**Search over pressure for a target lattice parameter a in CoPtO2 (R-3m)**

For CoPtO2 (R-3m), we vary the pressure until the lattice parameter a matches 2.7813 Å within 0.0040 Å. All runs use PBEsol in CP2K 2026.2. The available settings are limited to 0, 5, 10 and 15 GPa.

The search begins at 10 GPa, which gives 2.7704 Å.

We know that pressure usually shortens the lattice parameters. As the present value is too low, the search continues with 5 GPa and obtains 2.7900 Å. No setting meets the tolerance. The target of 2.7813 Å lies between the results for 5 GPa and 10 GPa, which are neighbouring settings, but neither result falls within the tolerance. The closer of the two is 5 GPa, with 2.7900 Å. A linear interpolation between the two results reaches the target at about 7.2 GPa.